This study identifies, by calculation, the biaxial strain in the (001) plane required for the in-plane stress of BaSe (rock salt) to equal -0.87 GPa within 0.20 GPa. All runs use PBEsol as implemented in Quantum ESPRESSO. No settings other than -1.5, -0.75, +0.75 and +1.5 % were included in the calculations.

At -1.5 %, the first run returns -1.72 GPa. The result to date is too low. It is established that more stretching needs more tensile stress, so the search continues with +0.75 %, for which a value of 0.73 GPa is obtained. A straight line through the last two runs reaches the target at approximately -0.72 %. The nearest available setting, -0.75 %, gives -0.83 GPa. This value meets the target within the tolerance, and no further calculations are required.